### Using biaxial strain in the (10-10) plane to adjust the volume per atom of Zn5Te3Se2 (R3m)

The goal is a volume per atom of 25.434 Å³ for Zn5Te3Se2 (R3m), with a tolerance of 0.050 Å³. We vary the biaxial strain in the (10-10) plane and calculate each case with SevenNet-0+D3(BJ) in SevenNet 0.13.0. The choice is restricted. Runs are possible at -2, -1, 0, +1 and +2 %, and not at values in between.

We start at 0 %. The result is 25.905 Å³. Here the result is too high. Since stretching a crystal usually gives it more volume, we can tell where to look rather than guess. The next run uses −1 %, and it yields 25.678 Å³. The last two runs define a straight line. It meets the target at about −2.1 %, so we take the nearest setting, −2 %. The result is 25.439 Å³. That is close enough to 25.434 Å³, and we can stop here.

For reference, all of these runs are collected in the table that follows. They appear in the order in which they were carried out.

```
strain (%),volume per atom (Å³)
0,25.905
-1,25.678
-2,25.439
```